## The volume per atom of CoNi3Si8 (Pmmm) as a function of share of Ni replaced by Pd

Using PBEsol in VASP, we search for the share of Ni replaced by Pd at which CoNi3Si8 (Pmmm) has a volume per atom of 14.534 Å³, to within 0.100 Å³. Calculations are available only at 0, 33.3, 66.7 and 100 %.

At 100 %, the first calculation yields 14.849 Å³.

The first run sat at the edge of the available settings and exceeded the target. The search therefore moved inward to 33.3 %, where the result was 13.488 Å³.

The target lies between the results at 33.3 % and 100 %, so the next run is at 66.7 %, which lies between them. It gives 14.160 Å³.

Neither 66.7 % nor 100 % reaches 14.534 Å³ within the tolerance, although the two neighbouring settings bracket it. A linear fit through both results gives about 85 %. The best available setting is 100 %, with 14.849 Å³.